## Identifying a crystal with a specified minimum direct gap among crystals of space group R3 that contain oxygen

Among 13 crystals of space group R3 that contain oxygen, one with a minimum direct gap of 1.609 eV within 0.070 eV is sought. Each candidate is calculated separately using TPSS in VASP. Before the calculations, the structures were relaxed using PBE. The mean atomic mass of each candidate is already known and is listed below.

```
candidate  mean atomic mass (u)
Li2TaPO6                   32.2
HfZn2SnO6                  52.4
HfZn2GeO6                  47.8
AgSn2SbO6                  56.3
Ti2AgSbO6                  42.1
Al2GaInO6                  33.5
Li2TaVO6                   34.2
MgCdSn2O6                  47.0
HfZn2PbO6                  61.2
LaFe2BiO6                  55.6
HfZn2SiO6                  43.3
Li2NbBiO6                  41.2
Li2TaAsO6                  36.6
```

Earlier results for crystals of space group R3 that contain oxygen show that those with a higher mean atomic mass mostly have a smaller minimum direct gap. This was used to guide the choice.

The first calculation is for Al2GaInO6 and gives 3.216 eV. Because the result is too high, HfZn2GeO6 is calculated next, as its mean atomic mass of 47.8 u is higher. It gives 2.897 eV. The value exceeds the target. Next is HfZn2PbO6, whose mean atomic mass is higher, at 61.2 u. The result is 1.540 eV. This is the crystal being searched for, and the search ends after three runs.